We search 9 crystals that contain phosphorus for a density of 4.4 g/cm³, allowing a deviation of 0.1 g/cm³. The calculations, one candidate at a time, use PBE in VASP. We can use the mean atomic mass, which is already known for all candidates, and which the table below lists.

```
candidate                   mean atomic mass (u)
Zn3Sn2PbAs2P4 (I2_12_12_1)                 76.21
CoNiSi2P2 (R3m)                            39.29
Sb2AsPO8 (C2)                              39.78
Li5PO (F-43m)                              11.67
Ga6SbAsP4 (Cm)                             61.58
Al3In3Sb2As3P (P31m)                       77.06
Al2GaInP4 (R3m)                            45.30
Al2In2SbAs2P (C2)                          73.27
Al6SbAs4P (Cm)                             51.19
```

Among crystals that contain phosphorus, earlier results show that the density is mostly higher when the mean atomic mass is higher, which gives us a sensible order in which to test the candidates.

1. Our first choice is Al6SbAs4P. Its density is 3.5 g/cm³.
2. Because the value is below the target, we look for a higher mean atomic mass and take Al2In2SbAs2P (73.27 u). Its result is 4.5 g/cm³.

That makes this crystal the one sought, and no further candidates need to be checked.